The task in this exercise is to find the biaxial strain in the (001) plane that brings the mean nearest-neighbour distance of CoGe (C2/m) to 2.3653 Å, to within 0.0020 Å, using PBEsol as implemented in VASP. Calculations are available only at the following settings: -1.2, 0, +1.2 and +2.4 %.

To start, we try +1.2 %, which gives 2.3791 Å. Recall that stretching a crystal usually moves its atoms apart. The value so far being too high, the next run takes -1.2 %, and the result is 2.3508 Å. From a linear estimate based on the last two results, the target lies near 0.0 %. At 0 %, the closest setting, the result is 2.3652 Å. Here the result meets the target within the tolerance, and the search is complete after three runs.